# Finding among crystals that contain tin a crystal with a given minimum direct gap

Among 12 crystals that contain tin, the workflow searches for one with a minimum direct gap of 3.188 eV within 0.090 eV. The minimum direct gap is obtained from SCAN calculations in VASP, one candidate at a time. The calculations start from structures that were relaxed earlier with r2SCAN.

The mean atomic mass of each candidate is already known and is listed below.

| candidate | mean atomic mass (u) |
|---|---|
| HfSn3O8 (I-42m) | 55 |
| HfCd4SnO8 (P2/m) | 62 |
| Si5Sn3 (P-43m) | 62 |
| SiGeSnSe6 (Cc) | 77 |
| SiSn6O8 (F-43m) | 58 |
| Ga8GeSnO16 (P-1) | 39 |
| Ti2SnPb3O9 (Cm) | 65 |
| Si2GeSnO8 (P3m1) | 31 |
| Ti4PdPt3Sn4 (P-43m) | 113 |
| HfSn3O8 (Cmmm) | 55 |
| CaSn2PbO6 (I-42m) | 58 |
| K2SnCl6 (P4/mnc) | 46 |

Among crystals that contain tin, a higher mean atomic mass has mostly gone with a smaller minimum direct gap in earlier results. This trend guides the choice of candidates. The first calculation is for HfCd4SnO8. Its minimum direct gap comes out as 1.425 eV. The last result falls short of the target, so Ga8GeSnO16 is calculated next, with a lower mean atomic mass of 39 u. It gives 2.741 eV. From the last two points, a straight line predicts a mean atomic mass of roughly 31 u. The nearest remaining crystal is Si2GeSnO8, with 31 u. It yields 3.233 eV. That meets the target of 3.188 eV within the tolerance, and the search stops after three runs.